The aim here is to find the pressure at which the minimum direct gap of Rb5ICl4 (P4/mmm) comes to 4.06 eV, within 0.02 eV. Each step is a PBE+D2 calculation run in Quantum ESPRESSO. The geometries used here come from an earlier relaxation with PBE. Since calculations could be done at 0, 0.5, 1 and 1.5 GPa only, the question must be answered among these values.

A first calculation at 0 GPa yields 3.88 eV. Starting from the end of the range gave a value that was too low. That leaves settings on one side only. With 1 GPa the result is 4.09 eV. The results at 0 GPa and 1 GPa bracket the target. A run at 0.5 GPa, between them, yields 4.00 eV. Neither 0.5 GPa nor 1 GPa gives a result within the tolerance, although 4.06 eV lies between their results and the two are adjacent settings. The best we can report is 1 GPa, with 4.09 eV. A linear estimate places the target near 0.83 GPa.